Setting the share of Mn replaced by Re to hit a target quasiparticle mass enhancement for Mn2Al (I4/mmm)

The question was which share of Mn replaced by Re brings the quasiparticle mass enhancement of Mn2Al (I4/mmm) to 1.219, give or take 0.010. I answered it with PBEsol+DMFT runs in w2dynamics. I didn't relax the structures with the method used here. They had been relaxed with r2SCAN beforehand. The calculations assume a paramagnet at 600 K. Keep in mind that the settings are limited to 0, 25, 50 and 75 %.

The first run, at 0 %, gave 1.472. The value from the first run was too high, and that run already used an extreme setting. So the search can only go one way. 50 % comes next and gives 1.254.

The last step moved toward the target without reaching it. A run further along, at 75 %, gave 1.221. This lies within the tolerance of the target. The search took three runs.